Which of 10 crystals that contain aluminium has an estimated Vickers hardness of 4.2 GPa within 0.2 GPa? Candidates are calculated one after the other with PET-OMat-S in UPET.

Values of mean nearest-neighbour distance for each candidate, from earlier calculations, are listed below.

```
candidate     structure  mean nearest-neighbour distance (Å)
Al3InSb3As           Cm                                2.624
Al4In4Sb5As3       Pmm2                                2.659
AlGa6P4N3           R3m                                2.122
Al2SbAs            Pmm2                                2.548
AlGa2AsN2          Imm2                                2.027
Al7As6P             R3m                                2.459
Al3Ga2InAs5P         Cm                                2.466
Al3AsP2            P3m1                                2.399
Al3Sb2As          I-4m2                                2.605
AlGa5N6              R3                                1.939
```

For crystals that contain aluminium, earlier results indicate that a larger mean nearest-neighbour distance mostly goes with a lower estimated Vickers hardness. The next candidate is chosen on this basis.

First run: AlGa6P4N3, with an estimated Vickers hardness of 8.4 GPa. Too high. Moving to a larger mean nearest-neighbour distance, the next run is Al7As6P (mean nearest-neighbour distance 2.459 Å), with a result of 6.2 GPa. Above target. Next is Al2SbAs, with a larger mean nearest-neighbour distance (2.548 Å). Result: 5.0 GPa. A straight line through the last two results puts the target at a mean nearest-neighbour distance of about 2.607 Å. Of the remaining candidates, Al3Sb2As comes nearest (2.605 Å), and it gives 4.7 GPa. The result exceeds the target. The next candidate has a larger mean nearest-neighbour distance: Al3InSb3As (2.624 Å), which gives 3.9 GPa. The search ends without a match. Based on the results so far and the selection rule, the wanted crystal should have a mean nearest-neighbour distance between 2.605 Å and 2.624 Å, but none of the remaining candidates falls in that range. The closest result was that of Al3InSb3As, at 3.9 GPa.